# Finding the share of O replaced by S that gives CdO (rock salt) the wanted shear modulus

Calculations with MACE-MPA-0 in MACE were used to determine the share of O replaced by S for which CdO (rock salt) reaches a shear modulus of 41.9 GPa, within 0.5 GPa. Calculations are available only at 0, 25, 50, 75 and 100 %, so the answer is limited to these settings.

The search began at 50 %, where the value is 34.9 GPa. The value is below the target, but a single run gives no direction, so we tried 75 % next and obtained 31.6 GPa. That step went the wrong way, so we moved to 25 %, on the other side, which gives 40.9 GPa. The last step helped but did not go far enough, so 0 %, further along, came next and gave 42.1 GPa. The result falls within the tolerance, so no further runs are needed. In total the search took four runs.

A complete list of these runs, in the order in which they were made, is given in the table that follows.

| share replaced (%) | shear modulus (GPa) |
|---|---|
| 50 | 34.9 |
| 75 | 31.6 |
| 25 | 40.9 |
| 0 | 42.1 |